We are given 11 crystals that contain indium and need one with a band gap of 1.491 eV, to within 0.200 eV. Candidates are calculated one by one using r2SCAN in GPAW 26.7.0.

Already available for each candidate is its mean atomic mass, as listed here.

```
candidate        structure  mean atomic mass (u)
Al3In5Te8               C2                 104.7
In5Ag4Au2Sn             Cm                 126.5
ScInO3            P6_3/mmc                  41.6
In2B2Sb3As            Pmm2                  86.4
In3Pd2               P-3m1                 111.5
TaInO4              Cmc2_1                  60.0
Al3Ga3In2As8            C2                  69.9
CsRb3Li2In2Cl12        R3m                  52.9
Y2AlInO6                R3                  41.6
In3P2N                P3m1                  70.1
AlIn2AsP2               Cm                  65.6
```

Among crystals that contain indium, earlier results show that the band gap is mostly smaller where the mean atomic mass is higher. This rule guides the search.

1. A first calculation on Y2AlInO6 returns 4.528 eV.
2. To bring the result down, the search picks a crystal with a higher mean atomic mass: In2B2Sb3As (86.4 u). It gives 0.000 eV.
3. A straight line through the last two results puts the target at a mean atomic mass of about 71.6 u. Of the remaining candidates, In3P2N (70.1 u) comes nearest and gives 0.000 eV.
4. To bring the value up, the next candidate has a lower mean atomic mass: CsRb3Li2In2Cl12 (52.9 u). It returns 3.983 eV.
5. From a linear estimate, the target corresponds to a mean atomic mass near 63.7 u. The closest remaining crystal is AlIn2AsP2, at 65.6 u, and its result is 1.380 eV.

With this crystal the search ends after five runs.